This search sought the biaxial strain in the (0001) plane giving LiAlO2 (R-3m) a band gap of 6.3 eV, within 0.1 eV. All runs used PBEsol with Quantum ESPRESSO 7.5. Runs were possible only at -2.4, -1.2, 0, +1.2 and +2.4 %.

The first run, at -1.2 %, gave 6.7 eV. The value was above the target. With a single run the direction was unknown, so a second run followed at -2.4 %, giving 6.9 eV. From a straight line through the last two points, the target lay at about +1.2 %. A run at the nearest available setting, +1.2 %, returned 6.0 eV. A straight line through the last two runs reached the target at about 0.0 %. The nearest available setting, 0 %, gave 6.3 eV. As this lay within the tolerance, the search stopped here, having used four runs.